Finding a crystal with a chosen effective hole mass among crystals that contain indium

Out of 13 crystals that contain indium, the goal is one with an effective hole mass of 0.152 mₑ, within 0.020 mₑ. Candidates are calculated one after another with MS2 in GPAW. The crystal structures were relaxed beforehand with PBEsol, not with the method used for these values. Here are the band gaps of the candidates, taken from calculations done before:

```
candidate      structure  band gap (eV)
ScAlInN3            P3m1            2.0
ScInN2               R3m            1.3
AlGa4InN6             Cm            1.7
AlGaIn2S6             R3            1.5
Ga5InSb2AsP3          Pm            0.6
Ga5InSbAs2P3          Pm            0.7
Al2GaInSbAsP2         Pm            0.7
Ga5InSb3P3            Pm            0.5
AlInAsP             Pmm2            1.4
InCl                Cmcm            0.8
InBr                Cmcm            0.7
InI                 Cmcm            0.9
Al5InAs6            P3m1            1.2
```

For crystals that contain indium, previous results suggest that the band gap and the effective hole mass tend to rise together. So a candidate with a larger band gap is likely to have a larger effective hole mass as well.

The first candidate is ScAlInN3, and its effective hole mass comes out at 0.700 mₑ.

The result is above the target, so I moved to a crystal with a smaller band gap, namely InCl (0.8 eV). That gives 0.297 mₑ.

To bring the value down, the next candidate needs a smaller band gap. That is Ga5InSb3P3, with 0.5 eV, which gives 0.125 mₑ.

A linear estimate from the last two results suggests a band gap of about 0.5 eV. Among those left, Ga5InSb2AsP3 is closest with 0.6 eV. Its result is 0.139 mₑ.

So this crystal is the one, found after four runs.